The aim is to find the biaxial strain in the (001) plane at which the density of Au3Pd2Pt2Rh (P2/m) reaches 17.00 g/cm³, within 0.02 g/cm³. This is determined by calculations with PET-OMat-S in UPET. Calculations are available only at the following settings: -3, -2, -1 and 0 %.

At 0 %, the starting point, the calculation returns 16.69 g/cm³.

At this stage the result is too low. It is known that stretching a crystal usually lowers its density. The search therefore moves to -2 %, where the calculated value is 17.01 g/cm³.

This value agrees with the target of 17.00 g/cm³ within the tolerance, so no further run is required.

By interpolation between the runs, exactly 17.00 g/cm³ corresponds to a setting of approximately -1.94 %.